### Screening crystals that contain germanium for a target minimum optical phonon frequency

We search 10 crystals that contain germanium for a minimum optical phonon frequency of 57.7 cm⁻¹. The tolerance is 5.0 cm⁻¹. Candidates are calculated one after the other with PBE in CP2K. For each candidate, the bulk modulus is known from earlier calculations. The values are as follows.

| candidate | bulk modulus (GPa) |
|---|---|
| Ge7Pb (P3m1) | 51.1 |
| CoNi2Ge6 (I4/mmm) | 105.4 |
| HfPtGe (half-Heusler) | 150.7 |
| GePb2C (P-4m2) | 48.2 |
| GeSn2Pb5 (Pmm2) | 29.4 |
| Ni3PtSiGe3 (Pm) | 136.1 |
| SiGeO4 (Cmmm) | 227.3 |
| BaCaZn2Ge2 (P-6m2) | 42.5 |
| WGe2 (I4/mmm) | 168.3 |
| Si2Ge3Sn (I-4m2) | 62.2 |

For crystals that contain germanium, bulk modulus and minimum optical phonon frequency mostly rise together in earlier results. A higher bulk modulus therefore suggests a higher minimum optical phonon frequency. A first calculation, for Ni3PtSiGe3, gives 90.1 cm⁻¹. Since the value is too high, we try CoNi2Ge6. Its bulk modulus of 105.4 GPa is lower. The result is 79.6 cm⁻¹. A straight line gives about 41.4 GPa for the bulk modulus. Among the remaining crystals, BaCaZn2Ge2 (42.5 GPa) is nearest. The result is 61.1 cm⁻¹. This crystal is the one sought, and the search stops.